Using optB88-vdW in VASP, we calculate the density of 12 crystals of four elements one by one until we find a value within 0.3 g/cm³ of 2.1 g/cm³. The table below gives the known mean atomic mass of each candidate.

\begin{tabular}{lrr}
\hline
candidate & structure & mean atomic mass (u) \\
\hline
CaAlSiH & P3m1 & 24.04 \\
HfTaWC3 & C2/c & 96.55 \\
ScInCdC2 & P-4m2 & 59.24 \\
Al2B2SbN3 & P-6m2 & 29.92 \\
HfTaMoC3 & C2/c & 81.90 \\
V2W2CN3 & Pmm2 & 65.45 \\
Ga4TeSeS2 & P3m1 & 68.70 \\
BaGaGeF & P4/nmm & 74.67 \\
GeBi2Te2Se2 & Pmm2 & 129.10 \\
Ga2InAs2P & P3m1 & 72.51 \\
SrCuAgGe2 & I-4m2 & 80.86 \\
Ba2GaSbO6 & P4/mmm & 56.21 \\
\hline
\end{tabular}

For crystals of four elements, previous results indicate that the density mostly rises with the mean atomic mass: a higher mean atomic mass tends to mean a higher density. The choice of candidate follows this trend. The first candidate is SrCuAgGe2, and its density comes out at 6.6 g/cm³. To bring the value down toward the target, we try a lower mean atomic mass. Ba2GaSbO6, at 56.21 u, gives 6.8 g/cm³. Ba2GaSbO6 went the wrong way, contrary to the rule of thumb. Clearly the mean atomic mass does not decide everything here, and we carry on. Since the value is too high, the next choice is CaAlSiH, whose mean atomic mass of 24.04 u is lower. It yields 2.3 g/cm³. This crystal meets the target of 2.1 g/cm³ within the tolerance, so it is the one we were looking for, found after three runs.